This search goes through 14 silver-doped crystals, calculating one change in volume per atom at a time with EAM in LAMMPS, until one comes within 0.10 % of 1.42 %.

We start from the distance to the site's neighbours of each candidate, which earlier calculations have already provided:

```
candidate  crystal structure                      defect  mean distance to neighbours (Å)
TaAl5CuW              P4/mmm  Ag-doped, cell of 32 atoms                           2.9123
CuAu                  P4/mmm  Ag-doped, cell of 32 atoms                           2.7873
Mo                       bcc  Ag-doped, cell of 32 atoms                           2.7452
TiAu4                   I4/m  Ag-doped, cell of 30 atoms                           2.9188
Fe3Ni                  Fm-3m  Ag-doped, cell of 32 atoms                           2.5513
FeNi4                   I4/m  Ag-doped, cell of 30 atoms                           2.5789
FeNi6Pt               P4/mmm  Ag-doped, cell of 32 atoms                           2.5712
AuPt7                  Fm-3m  Ag-doped, cell of 32 atoms                           2.8050
Pd                       fcc  Ag-doped, cell of 27 atoms                           2.7686
Pt                       fcc  Ag-doped, cell of 27 atoms                           2.7850
TaWMo2               Heusler  Ag-doped, cell of 32 atoms                           2.7907
Cu                       fcc  Ag-doped, cell of 27 atoms                           2.6075
Al4CuPt               P4/mmm  Ag-doped, cell of 24 atoms                           2.6417
Mg7Ti                  P-6m2  Ag-doped, cell of 24 atoms                           3.0859
```

We can narrow the search with a trend seen in earlier results for silver-doped crystals: those with a larger distance to the site's neighbours mostly have a smaller change in volume per atom.

We begin with Ag-doped Mg7Ti. Its change in volume per atom comes out as -1.24 %.

The value falls short of the target, so we go to a smaller distance to the site's neighbours. For Ag-doped Mo (distance to the site's neighbours 2.7452 Å), the result is 0.51 %.

Drawing a straight line through the previous two points, the target should be near a distance to the site's neighbours of 2.5680 Å. The nearest remaining candidate is Ag-doped FeNi6Pt, at 2.5712 Å, which gives 1.39 %.

Since this is close enough to 1.42 %, we have found the crystal and stop here after three runs.